## Crystals that contain oxygen: selection by minimum direct gap

Which of 13 crystals that contain oxygen has a minimum direct gap of 1.795 eV, within 0.200 eV? Candidates are run in turn with HSEsol in VASP. The crystal structures were relaxed with PBE beforehand.

For guidance, the mean atomic mass of each candidate is known and tabulated here.

| candidate | structure | mean atomic mass (u) |
|---|---|---|
| MgH4Cl2O2 | C2/m | 14.6 |
| LuScSi2O7 | C2 | 35.3 |
| BaSc2HfO6 | P4/mmm | 50.2 |
| Ba2SrZr3O9 | Pmm2 | 52.0 |
| KLaTaBiO6 | P4mm | 66.4 |
| TaPb2BiO6 | Fm-3m | 90.0 |
| ScNbPb2O6 | Amm2 | 64.8 |
| ZrGeO4 | I-4m2 | 38.0 |
| ScGaO3 | R3c | 32.5 |
| SiGe2PbO8 | C2 | 42.4 |
| CeO2 | fluorite | 57.4 |
| Cu2O | Pn-3m | 47.7 |
| Si2SnO6 | C222 | 30.1 |

Among crystals that contain oxygen, a higher mean atomic mass has mostly gone with a smaller minimum direct gap in earlier results, and the search uses this to choose the next candidate.

Starting with ScNbPb2O6, the calculated minimum direct gap is 3.812 eV.

The value exceeds the target. Next is TaPb2BiO6, which has a higher mean atomic mass (90.0 u). Result: 1.834 eV.

The value agrees with 1.795 eV within tolerance, which identifies this crystal as the one being searched for.